This page records a search among 11 crystals of space group I-4m2 for a band gap of 4.52 eV (tolerance 0.20 eV). Calculations were done one by one with PBE0 in VASP. All structures come from an earlier relaxation with PBEsol.

This table gives the mean atomic mass of each candidate, known before the search.

| candidate | mean atomic mass (u) |
|---|---|
| ScNbSi2O8 | 26.8 |
| YSc2InN4 | 43.7 |
| AlB2As3 | 45.6 |
| AlGa4As4N | 62.0 |
| ZrTiO4 | 33.8 |
| Ga5SbAs2P2 | 68.2 |
| HfTiO4 | 48.4 |
| ZrHfSi2Se8 | 79.8 |
| HfSi2SnO8 | 40.1 |
| Si5Ge | 35.5 |
| Ga3SbAs2 | 80.1 |

Among crystals of space group I-4m2, a higher mean atomic mass has mostly gone with a smaller band gap in earlier results, so I let that guide which candidate to try.

For AlB2As3, the first one I calculated, the band gap is 2.00 eV. Too low. I moved to ScNbSi2O8, whose mean atomic mass is lower at 26.8 u, and got 5.36 eV. Drawing a straight line through the last two results points to a mean atomic mass near 31.5 u. I ran ZrTiO4, with 33.8 u, and got 4.43 eV. This is the crystal I was looking for, so the search ends here.